## Looking among crystals that contain chlorine for a set minimum direct gap

A minimum direct gap of 3.622 eV, to within 0.200 eV, is wanted from among 9 crystals that contain chlorine. The minimum direct gap is worked out in GPAW 26.7.0 with r2SCAN+D3(BJ), one crystal at a time. The structures used here were relaxed in advance at the PBEsol level. The table lists the mean atomic mass of each candidate, which is already known.

| candidate | mean atomic mass (u) |
|---|---|
| KCl (rock salt) | 37.3 |
| NaCl (rock salt) | 29.2 |
| Na3BrCl2 (I4/mmm) | 36.6 |
| Li2HClO (Pnma) | 13.3 |
| RbCl (rock salt) | 60.5 |
| Cs2Ge2Br3Cl3 (Cm) | 75.7 |
| CsCl (rock salt) | 84.2 |
| AgCl (rock salt) | 71.7 |
| KPbIBrCl (Pmmm) | 97.7 |

Among crystals that contain chlorine, a higher mean atomic mass has mostly gone with a smaller minimum direct gap in earlier results. The search uses this as a guide, within crystals that contain chlorine.

The search starts with KPbIBrCl, whose minimum direct gap comes out at 1.563 eV. Since the value is too low, AgCl is chosen for its lower mean atomic mass of 71.7 u. Its result is 3.760 eV. This is the crystal that was looked for, so the search ends here.